### The biaxial strain in the (001) plane required for a prescribed in-plane stress in Si2GeN4 (Imma)

Using SevenNet at the SevenNet-l3i5 level, I search for the biaxial strain in the (001) plane that brings the in-plane stress of Si2GeN4 (Imma) to -4.677 GPa, with a tolerance of 0.800 GPa. The settings available to me were -1.6, -0.8, +0.8 and +1.6 %, and I have no results in between.

At +1.6 %, the first calculation yields 7.355 GPa. At this point my result was too high. It is known that more stretching needs more tensile stress, so the next setting I chose was +0.8 %, and it yielded 3.809 GPa. Following a straight line through the last two runs, the target should lie near -1.11 %. The nearest available setting, -0.8 %, gives -4.259 GPa. This matches the target of -4.677 GPa within the tolerance, so I stopped the search after three runs.